Task: find the strain along [1-100] under uniaxial stress at which the band gap of SiGe5N8 (R-3m) reaches 1.903 eV, within 0.020 eV. Calculations with PBEsol in VASP answer this. The answer must come from runs at -3.6, -2.4, -1.2 and 0 %, since these are the only settings that can be computed.

The search begins at 0 %, with a result of 2.127 eV. The first run already used a setting at the end of the range, and its value came out too high. That leaves only the settings on one side of it, so the next run uses −1.2 %. It gives 2.036 eV. From a straight line through the last two points, the target lies near −3.0 %. At −2.4 %, the nearest setting, the result is 1.911 eV. This is close enough to 1.903 eV. The search is complete.